Among 14 films that contain tin, one is to be found whose ionisation energy equals 5.07 eV within a tolerance of 0.10 eV. The candidates are calculated one after another, with WC in SIESTA 5.4.2.

The mean nearest-neighbour distance of each candidate is known from earlier calculations and is listed in the table below.

```
candidate         crystal structure    film  mean nearest-neighbour distance (Å)
CdSn2Te3(10-10)               P-3m1  11.6 Å                                 2.96
SnO2(001)                    rutile   4.8 Å                                 2.00
ZnSnF6(10-10)                   R-3   7.6 Å                                 1.96
Ge4SnTe4S(11-20)                R3m   6.3 Å                                 2.66
Sn2Sb2Se5(010)                   Cm  11.8 Å                                 2.71
Sr2SnO4(110)                   Cmce   5.2 Å                                 2.14
SnS(110)                       Pnma   5.6 Å                                 2.56
GeSnO4(100)                    Cmmm   6.5 Å                                 1.92
SnS2(110)                     I-42d  13.6 Å                                 2.40
MgSnN2(11-20)                 P-6m2   3.7 Å                                 2.11
SnSiO4(010)                    Cmmm  12.9 Å                                 1.86
SnPbSeS(11-20)                  R3m  10.5 Å                                 2.72
GeSnTe2(110)                 P4/mmm  12.2 Å                                 2.89
Sn2SbCl(11-20)                 R-3m   4.5 Å                                 2.81
```

Earlier results for films that contain tin show that those with a larger mean nearest-neighbour distance mostly have a lower ionisation energy. This is used to guide the choice of the next candidate.

1. The search is begun with CdSn2Te3(10-10), for which 4.64 eV is obtained.
2. A value below the target calls for a crystal with a smaller mean nearest-neighbour distance. The choice falls on Sn2SbCl(11-20) (2.81 Å), which yields 4.31 eV.
3. The rule of thumb is not followed by Sn2SbCl(11-20), whose result lies further from the target. Factors other than the mean nearest-neighbour distance must therefore play a part, and the search is continued. Since the result falls short of the target, the next candidate should have a smaller mean nearest-neighbour distance. SnS(110) is chosen (2.56 Å), and 5.03 eV is obtained.

The crystal sought has thus been found, after three runs.